An effective hole mass of 0.45 mₑ, within 0.01 mₑ, is sought among 10 crystals of space group P3m1. For this purpose, the candidates are calculated individually with GPAW at the GLLB-SC level. The structures used here were obtained from a previous relaxation with r2SCAN. For each candidate, the band gap has been obtained in earlier calculations. These values are collected in the table below.

| candidate | band gap (eV) |
|---|---|
| MgCdHgS3 | 1.8 |
| ZnS | 3.7 |
| MgSnTeSe | 0.8 |
| SrMg2AsP | 2.8 |
| Zn3CdSeS3 | 2.5 |
| MgZnTeSe | 1.2 |
| MgCdHgTe3 | 0.8 |
| MgPbTeSe | 1.8 |
| MgCdHgSe3 | 1.0 |
| Si7GeC8 | 3.1 |

Candidates were chosen with reference to earlier results for crystals of space group P3m1, which show that a larger band gap mostly goes with a larger effective hole mass.

The calculation for MgCdHgS3, chosen as the first candidate, gives 0.48 mₑ. With the result above the target, MgZnTeSe is selected next for its smaller band gap of 1.2 eV. This yields 0.45 mₑ. As this value lies within the tolerance of the target, the search among the crystals was concluded with this candidate.